## Finding the share of In replaced by Al that gives In2O3 (R-3c) a chosen volume per atom

Target: a volume per atom of 9.8 Å³ ± 0.2 Å³ for In2O3 (R-3c). Setting varied: share of In replaced by Al. Method: PBE, run in GPAW 26.7.0. The accessible settings are limited to 0, 25, 50, 75 and 100 %.

First run: 0 %, giving 13.2 Å³. With the first run at the edge of the range already too high, the remaining candidates all lie on one side. The next is 50 %, with 10.6 Å³. The last two runs give a linear estimate of about 65 %. At 75 %, the nearest available setting, the result is 9.8 Å³. That is within the tolerance. The search stops here, after three runs.

Every run made so far is collected below, earliest first.

```
share replaced (%)  volume per atom (Å³)
0                                   13.2
50                                  10.6
75                                   9.8
```